**Which of the crystals that contain gallium came closest to the wanted band gap**

Which of 12 crystals that contain gallium had a band gap of 1.903 eV, within 0.100 eV? To find out, we calculated the band gap of one candidate at a time, using HSE06+D3(BJ) in the unnamed code. As a first step, done beforehand, the crystal structures had been relaxed with PBEsol. The mean atomic mass of each candidate was known beforehand and is listed below.

| candidate | structure | mean atomic mass (u) |
|---|---|---|
| Al2GaIn2P5 | R3m | 50.82 |
| Al2GaInP4 | R3m | 45.30 |
| Ga3In2As5 | C2 | 81.34 |
| LuAl2GaO6 | Cm | 39.47 |
| GaAlN2 | P3m1 | 31.18 |
| Ga3In2AsN4 | P1 | 56.98 |
| Ga3InN4 | C2/m | 47.50 |
| Zn2GaCuS4 | I-42m | 49.03 |
| Y2ScGaN4 | R3m | 43.56 |
| GdAl2GaO6 | Cm | 37.69 |
| Sc3Ga2InN6 | Cm | 39.43 |
| Ga2O3 | C2/m | 37.49 |

Among crystals that contain gallium, a higher mean atomic mass had mostly gone together with a smaller band gap in earlier results. This pattern helped us decide which candidate to try. Our first calculation was for GdAl2GaO6, which gave 4.721 eV. The result was above the target. We therefore picked Ga3In2AsN4, with a higher mean atomic mass of 56.98 u, and got 1.207 eV. The last two results defined a straight line, which met the target at a mean atomic mass of about 53.16 u. We chose Al2GaIn2P5 (50.82 u) as the closest match and obtained 1.942 eV. Its result fell within the tolerance of the target, and we ended the search after three runs.